Task: among 13 films with (10-10) faces, find one with an electron affinity of 3.76 eV (tolerance 0.07 eV). Method: r2SCAN, in GPAW 26.7.0, one candidate per run.

Values of band gap from earlier calculations are as follows.

| candidate | crystal structure | film | band gap (eV) |
|---|---|---|---|
| KAlMo2O8(10-10) | P-3m1 | 9.7 Å | 0.65 |
| Cs3BrCl2(10-10) | P-3m1 | 8.6 Å | 4.19 |
| AlGaInAs3(10-10) | P6_3mc | 7.1 Å | 1.27 |
| GaSb(10-10) | wurtzite | 11.4 Å | 0.68 |
| HgS(10-10) | wurtzite | 10.8 Å | 0.75 |
| CdTe(10-10) | wurtzite | 4.0 Å | 2.13 |
| ZnSe(10-10) | wurtzite | 13.8 Å | 2.17 |
| CdS(10-10) | wurtzite | 14.3 Å | 1.75 |
| Mg3Se2S(10-10) | P-3m1 | 13.1 Å | 1.26 |
| GaAs(10-10) | wurtzite | 3.4 Å | 2.18 |
| AlAs(10-10) | wurtzite | 6.9 Å | 1.95 |
| ZnS(10-10) | wurtzite | 6.6 Å | 2.89 |
| ZnTe(10-10) | P6_3mc | 11.1 Å | 1.76 |

The choice is guided by earlier results for films with (10-10) faces, in which those with a larger band gap mostly have a smaller electron affinity. First candidate: HgS(10-10), with an electron affinity of 5.01 eV. Too high, so a crystal with a larger band gap is next: AlAs(10-10), with band gap 1.95 eV. It gives 3.71 eV. The target is 3.76 eV, and this crystal meets it. Total: two runs.